**Adjusting the pressure until Ba2Zr6BCl17 (I4/m) has the wanted mean nearest-neighbour distance**

The task is to find the pressure at which Ba2Zr6BCl17 (I4/m) has a mean nearest-neighbour distance of 2.5470 Å, within 0.0008 Å. I use MACE-MPA-0+D3(BJ) calculations in MACE for it. Keep in mind that the setup allows 0, 0.5, 1 and 1.5 GPa and nothing else.

The first result, at 0 GPa, is 2.5532 Å. At this point the result is too high, and pressure usually brings the atoms closer together. That points to 1 GPa, and the run there gives 2.5446 Å. Going by a straight line through the last two points, the target lies at about 0.72 GPa. So I take 0.5 GPa, the nearest setting, which gives 2.5488 Å. Although 2.5470 Å falls between the results for the neighbouring settings 0.5 GPa and 1 GPa, neither of them comes within the tolerance, so the search ends without a match. Of the two, 0.5 GPa comes closest with 2.5488 Å, and interpolating linearly between them puts the target near 0.71 GPa.